Below, the strain along [010] under uniaxial stress is varied for AlGa2N3 (Cmc2_1) until its minimum direct gap lies within 0.01 eV of 2.47 eV. The calculations were done in ABINIT 10.8.3 with PBE. All crystal structures were first relaxed with PBEsol, and the calculations were then done on those structures. Calculations are available only at the following settings: 0, +1.2, +2.4 and +3.6 %.

A first calculation at 0 % yields 2.70 eV. The first run was made at an extreme setting, and the result was above the target. Only one side of the range is left to try. With +1.2 % the value is 2.63 eV. The last two runs, joined by a straight line, point to about +3.9 %. The nearest available setting is +3.6 %. It gives 2.47 eV. The result lies within the tolerance, and no further runs are needed.